This search concerns 17 films with (11-20) faces that contain tellurium, of which one with an ionisation energy within 0.050 eV of 5.698 eV is to be found. Each candidate is evaluated separately in the unnamed plane-wave code with PBEsol. The following values of band gap were taken from earlier calculations on the candidates.

| candidate | crystal structure | film | band gap (eV) |
|---|---|---|---|
| CdPb3Te4(11-20) | R-3m | 4.5 Å | 1.133 |
| Al2TeC(11-20) | R3m | 9.0 Å | 0.426 |
| Ag6TeO6(11-20) | R-3 | 10.3 Å | 0.273 |
| Pb5TeSeS3(11-20) | R3m | 4.3 Å | 1.547 |
| MgCd3Te4(11-20) | R3m | 11.5 Å | 1.532 |
| ZnSnTeSe(11-20) | R3m | 8.1 Å | 1.010 |
| AlAuTe2(11-20) | P3m1 | 8.8 Å | 1.114 |
| MgCdTe2(11-20) | P3m1 | 9.1 Å | 2.066 |
| Zn4TeSe2S(11-20) | P3m1 | 4.0 Å | 2.838 |
| MgZnHgTe3(11-20) | P3m1 | 11.2 Å | 1.248 |
| Cd5TeSeS3(11-20) | R3m | 8.5 Å | 1.404 |
| MgHgTe2(11-20) | R3m | 6.9 Å | 1.297 |
| Zn2Hg3Te4Se(11-20) | R3m | 6.6 Å | 1.099 |
| Pb5Te3Se2(11-20) | R-3m | 8.9 Å | 0.840 |
| Sc2Tl5Bi3Te10(11-20) | – | 11 Å, Sc at the surface | 0.490 |
| GaBiTeO6(11-20) | P312 | 7.8 Å | 1.957 |
| CdHgTeS(11-20) | R3m | 8.7 Å | 0.917 |

For films with (11-20) faces that contain tellurium, earlier results indicate that the ionisation energy is mostly higher where the band gap is larger. The candidates are chosen on this basis.

The search begins with CdHgTeS(11-20), giving 5.368 eV. As the last result is too low, MgZnHgTe3(11-20), with a larger band gap (1.248 eV), was calculated next and gave 5.215 eV. The result for MgZnHgTe3(11-20) moved away from the target, contrary to the rule of thumb, so the band gap is evidently not the only factor. The search continues. To bring the value up, the next pick had a larger band gap. It was Pb5TeSeS3(11-20), whose band gap was 1.547 eV, and the result was 4.785 eV. Contrary to expectation, Pb5TeSeS3(11-20) gave a result further from the target, so the band gap cannot serve as the sole guide. Further candidates are considered. Being below the target, the result points to a larger band gap. For Zn4TeSe2S(11-20) (band gap 2.838 eV), the calculation gave 5.938 eV. As the last result is too high, MgCdTe2(11-20), with a smaller band gap (2.066 eV), was calculated next and gave 5.671 eV. With this result inside the tolerance, the search among the crystals was concluded after five runs.